### Matching a target band gap within a set of crystals that contain hafnium

Search among 12 crystals that contain hafnium for a band gap of 1.9 eV, within 0.1 eV. Method: PBE in FLEUR, one candidate per run. Before these calculations, all structures had been relaxed with PBEsol. The table lists the mean atomic mass of each candidate, known beforehand.

\begin{tabular}{lr}
\hline
candidate & mean atomic mass (u) \\
\hline
Zr2HfTaN4 (P-6m2) & 74.74 \\
HfSiGe2O8 (Cmmm) & 39.99 \\
HfSiO4 (I4\_1/amd) & 45.10 \\
Hf3Pt (P6\_3/mmc) & 182.64 \\
HfTiO4 (P2\_12\_12) & 48.39 \\
Sr2HfPbO6 (P4/mmm) & 65.69 \\
BaHfS3 (P3m1) & 82.40 \\
HfTiO4 (P-4m2) & 48.39 \\
HfPt2Si (P2\_1/m) & 149.18 \\
HfTiSi2O8 (Imm2) & 34.21 \\
BaCaHf2O6 (Fm-3m) & 63.04 \\
HfTiN2 (P4/mmm) & 63.59 \\
\hline
\end{tabular}

Earlier results for crystals that contain hafnium show that those with a higher mean atomic mass mostly have a smaller band gap. This guides the choice of candidates. The search begins with Hf3Pt, which gives 0.0 eV. That is too low. Next comes a crystal with a lower mean atomic mass: HfPt2Si, at 149.18 u. It gives 0.0 eV. Below target. Zr2HfTaN4, whose mean atomic mass is lower at 74.74 u, gives 0.0 eV. The value is too low. HfSiGe2O8, with a lower mean atomic mass of 39.99 u, comes next and gives 2.4 eV. Above target. HfTiO4 (P2_12_12), whose mean atomic mass is higher at 48.39 u, gives 2.7 eV. The result for HfTiO4 (P2_12_12) moved away from the target, against the rule of thumb. Mean atomic mass is not all that counts. The search continues. A candidate with a higher mean atomic mass should bring the value down. The next one is Sr2HfPbO6, whose mean atomic mass is 65.69 u, and it gives 2.0 eV. This is the crystal that was sought. The search ends.